### Target volume per atom in crystals that contain antimony

Task: find which of 14 crystals that contain antimony has a volume per atom of 32.8 Å³, within 0.8 Å³. Volume per atom calculated one candidate at a time with PBE in VASP. Known mean atomic mass for all candidates:

| candidate | structure | mean atomic mass (u) |
|---|---|---|
| Al3Sb2P | P4/mmm | 59.24 |
| GaSb2 | Cmcm | 104.41 |
| BiSbP2 | P6/mmm | 98.17 |
| Sb5Se | P-62m | 114.63 |
| Rb4ZnSb2 | P4/mmm | 92.97 |
| Sn3Sb2 | R-3c | 119.93 |
| NbSbO | P4/nmm | 76.89 |
| Sb3As | Cu3Au type | 110.05 |
| AlInSbN2 | P3m1 | 58.32 |
| GeSb2Te4 | I-4m2 | 118.08 |
| SbS5 | Cmmm | 47.01 |
| Zr3Sb2 | Pm-3m | 103.44 |
| In5Sb3As2 | P2/m | 108.92 |
| ScSbTe3 | P6/mmm | 109.90 |

Previous results for crystals that contain antimony: higher mean atomic mass, mostly larger volume per atom. Used to order the candidates.

Start with BiSbP2: 24.5 Å³.

Below target, so higher mean atomic mass next: Sn3Sb2, mean atomic mass 119.93 u, gives 32.3 Å³.

This crystal fits. No further candidates checked.